Determination of the pressure at which SrZn2Sb2 (P-3m1) attains a target volume per atom

Calculations with PBEsol in GPAW 26.7.0 were used to find the pressure that brings the volume per atom of SrZn2Sb2 (P-3m1) to 25.9 Å³ within 0.1 Å³. Within this data set, the setting takes the values 0, 1, 2 and 4 GPa only.

The first run, at 0 GPa, gives 26.3 Å³. The result is too high. The side of the next step is fixed by the fact that pressure lowers the volume per atom, and the run at 1 GPa gave 25.8 Å³. This meets the target within the tolerance, so the search terminates.